The target is a density of 3.744 g/cm³ for LiH (rock salt), with a tolerance of 0.100 g/cm³. The setting varied is the share of H replaced by I. Each run uses vdW-DF-cx in SIESTA 5.4.2. Calculations could be carried out at 0, 25, 75 and 100 % and at no other settings.

The first run, at 25 %, gives 1.987 g/cm³. This undershoots the target. To learn which way to move, we try 0 %. The result is 0.792 g/cm³.

A linear estimate from the last two points puts the target near 62 %. We run at 75 %, the closest setting available. The result is 3.465 g/cm³. The direction was right, but the step was too small. A run at 100 % goes further and yields 4.139 g/cm³. The search ends without a match. The target of 3.744 g/cm³ lies between the results for 75 % and 100 %. Neither result is within the tolerance. The best available setting is 75 %, which gives 3.465 g/cm³. Linear interpolation places the target near 85 %.

The following table repeats each run from the text above in sequence.

| share replaced (%) | density (g/cm³) |
|---|---|
| 25 | 1.987 |
| 0 | 0.792 |
| 75 | 3.465 |
| 100 | 4.139 |